We search 9 crystals of space group I-4 that contain oxygen for one with a mean nearest-neighbour distance of 1.83 Å to within 0.02 Å, running PET-OMAD-S calculations in UPET 0.3.1 one candidate at a time.

We already have the mean atomic mass for all candidates, as listed below.

```
candidate,mean atomic mass (u)
SrCaW2O8,52
LiSiBO4,16
BPO4,18
LaYV2O8,38
ScPO4,23
BaCdWMoO8,55
Ca2WSeO8,39
BAsO4,25
BNO4,15
```

For crystals of space group I-4 that contain oxygen, earlier results suggest a simple guide: a higher mean atomic mass usually comes with a larger mean nearest-neighbour distance.

The search begins with LiSiBO4, which gives 1.57 Å. With the result below the target, the next choice is LaYV2O8, which has a higher mean atomic mass of 38 u. Its result is 1.84 Å. This is close enough, so the search ends with this crystal after two runs.